## Finding among titanium vacancies a crystal with a target defect formation energy

The exercise asked which of 13 titanium vacancies had a defect formation energy of 12.807 eV, within 0.300 eV. The defect formation energy was calculated with SevenNet-0 in SevenNet 0.13.0, one candidate at a time. Earlier calculations had given the outward shift of the neighbours for every candidate. These values are collected in the following table.

```
candidate,crystal structure,defect,mean outward shift of neighbours (Å)
TiAl2,I4_1/amd,"Ti vacancy, cell of 23 atoms",0.0
Zr3TiC4,Pm-3m,"Ti vacancy, cell of 31 atoms",0.2
TiBe12,I4/mmm,"Ti vacancy, cell of 51 atoms",0.0
Ti2MnCo,Heusler,"Ti vacancy, cell of 31 atoms",0.0
Ti2CN,R-3m,"Ti vacancy, cell of 27 atoms",0.1
Ti2BrN2F,–,"Ti vacancy (4-fold site), sheet, cell of 23 atoms",0.1
NaTiSi2O6,C2/c,"Ti vacancy, cell of 39 atoms",0.2
ZrTi3O8,Cm,"Ti vacancy (site 2 of 3), cell of 35 atoms",0.3
TiMoN,P3m1,"Ti vacancy, cell of 26 atoms",0.1
TiNbH4,R-3m,"Ti vacancy, cell of 23 atoms",0.0
TiRuO4,P-42_1m,"Ti vacancy, cell of 23 atoms",0.2
Ti3CN2,P-3m1,"Ti vacancy (site 1 of 3), cell of 47 atoms",0.1
HfTi2,P-3m1,"Ti vacancy (next to 3 Hf and 9 Ti), cell of 23 atoms",-0.1
```

For titanium vacancies, earlier results indicated that a larger outward shift of the neighbours mostly went with a higher defect formation energy. We used this to choose among the candidates.

We began with the Ti vacancy in TiNbH4 and obtained 2.079 eV.

The value lay below the target, so the search moved to a larger outward shift of the neighbours. For the Ti vacancy in ZrTi3O8, with 0.3 Å, the calculation gave 12.962 eV.

This crystal fell within the tolerance, so the search was complete after two runs.